### Pressure as a means to set the band gap of Li2Te (antifluorite)

We determine, with HSE06@PBE in GPAW 26.7.0, the pressure at which Li2Te (antifluorite) attains a band gap of 3.027 eV to within 0.010 eV. Structures were relaxed beforehand with PBEsol. Calculations are available only at 0, 2, 4 and 6 GPa.

A first calculation at 6 GPa yields 2.869 eV. Since the first run used an end setting and fell short, the remaining candidates lie on one side only. The next run, at 2 GPa, gives 3.028 eV. This meets the target of 3.027 eV within tolerance, ending the search after two runs.